To find the strain along [0001] under uniaxial stress that brings the Fermi velocity of TiWCN (P3m1) to 2.383 ×10⁵ m/s within 0.009 ×10⁵ m/s, runs with PBEsol in FLEUR MaX-R8.1 are made at several settings. Runs could be performed at -3, -2, -1 and 0 % and at no other settings.

A first calculation at 0 % gives 2.345 ×10⁵ m/s. With the first run placed at the extreme end of the range and its result too low, the search could only move in one direction. −1 % was therefore tried next, giving 2.360 ×10⁵ m/s.

On a straight line through the two latest results, the target falls at about −2.5 %, and the run at −3 %, the nearest available setting, gives 2.442 ×10⁵ m/s. By a linear estimate from the last two runs, the target lies at about −1.6 %. At −2 %, the nearest setting available, the value is 2.405 ×10⁵ m/s. For the neighbouring settings −2 % and −1 %, the results fall on either side of 2.383 ×10⁵ m/s and both lie outside the tolerance. −2 % is the closer, with 2.405 ×10⁵ m/s. A straight line between the two results meets the target at about −1.5 %.